Using SevenNet-l3i5 in SevenNet, we calculate the Young's modulus of 9 crystals that contain zinc one by one until we find a value within 5 GPa of 53 GPa.

Previous calculations provide the volume per atom for every candidate:

| candidate | structure | volume per atom (Å³) |
|---|---|---|
| Mn3Zn4Pt | Cmmm | 13.925 |
| Na4Zn4Sb2AsP | I4mm | 22.445 |
| Zn6Al3GaO12 | Pm | 11.075 |
| ZnF2 | rutile | 12.228 |
| ZnCdSn2O6 | Cm | 13.979 |
| ScZn2Al2InO8 | Pm | 11.378 |
| Li2Zn2GaSb | Pm | 18.616 |
| Zn4Cu2AuPt | Pmmm | 14.352 |
| MgZnIn4O8 | F-43m | 13.284 |

We rely on a trend seen earlier for crystals that contain zinc: where the volume per atom is larger, the Young's modulus is mostly lower. This helps decide which candidate comes next. Run 1: ScZn2Al2InO8, giving 165 GPa. That is above the target, so the next candidate should have a larger volume per atom: Na4Zn4Sb2AsP, whose volume per atom is 22.445 Å³. It gives 30 GPa. Since the value is too low, the next choice is Zn4Cu2AuPt, whose volume per atom of 14.352 Å³ is smaller. It yields 67 GPa. According to a straight line through the two most recent results, the target corresponds to a volume per atom of about 17.414 Å³. The candidate closest to this value is Li2Zn2GaSb, with 18.616 Å³, and it produces 33 GPa. The search ends without a result. Its guiding rule points to a volume per atom in the range 14.352 Å³ to 18.616 Å³, but the list of untried candidates contains nothing in that range. For reference, the closest value obtained was 67 GPa, for Zn4Cu2AuPt.